Which biaxial strain in the (001) plane gives the wanted density for ZrSn2Pb3O9 (Pmm2)

The density of ZrSn2Pb3O9 (Pmm2) should come to 8.73 g/cm³, within 0.01 g/cm³. I searched for the biaxial strain in the (001) plane that does this, using PET-OMAD-S in UPET 0.3.1. Keep in mind that the settings are limited to -0.5, 0, +0.5 and +1 %.

First I tried 0 %. The result was 8.68 g/cm³. So far the value is too low. Since stretching a crystal usually lowers its density, the next setting should be -0.5 %. It gives 8.73 g/cm³. This lies within the tolerance of the target. The search took two runs.